To determine the biaxial strain in the (001) plane at which HfO2 (P4_2/nmc) attains a density of 10.375 g/cm³, within 0.030 g/cm³, a series of rSCAN calculations was carried out in VASP 6.6.1. Calculations are available only at 0, +1, +2 and +3 %, so the search is confined to these settings.

Starting at 0 %, the calculation gives 10.698 g/cm³. It is known that stretching a crystal usually lowers its density. As the result so far was too high, the search continued with +2 %, yielding 10.360 g/cm³. That result falls within the tolerance, which brought the search to an end. By interpolation, the value would equal 10.375 g/cm³ precisely at approximately +1.91 %.